**Selection of crystals of three elements by maximum zone-centre phonon frequency without LO shift**

Which of 9 crystals of three elements has a maximum zone-centre phonon frequency without LO shift of 228 cm⁻¹, within 20 cm⁻¹? The maximum zone-centre phonon frequency without LO shift is calculated for one candidate at a time with MACE-MPA-0 in MACE 0.3.16. The volumes per atom of the candidates come from earlier calculations. They are as follows.

| candidate | structure | volume per atom (Å³) |
|---|---|---|
| Al2RuB6 | R-3m | 8.430 |
| Mg6MnO8 | Fm-3m | 10.258 |
| CoPtMo2 | P3m1 | 14.438 |
| Eu3In4Pt4 | I-43m | 25.550 |
| Ta2RuW | P4/mmm | 16.548 |
| LaYTe3 | P3m1 | 35.674 |
| AlBi3O6 | Imm2 | 15.015 |
| Al3Ni2Rh | C2/m | 12.653 |
| CoIrRu2 | P-6m2 | 13.406 |

For crystals of three elements, the maximum zone-centre phonon frequency without LO shift mostly falls as the volume per atom rises. Earlier results show this. The choice of the next candidate follows it.

First candidate: AlBi3O6, with a maximum zone-centre phonon frequency without LO shift of 615 cm⁻¹. This is too high. A crystal with a larger volume per atom is next: Eu3In4Pt4, with 25.550 Å³. It gives 222 cm⁻¹. The crystal meets the target. No further candidates are needed.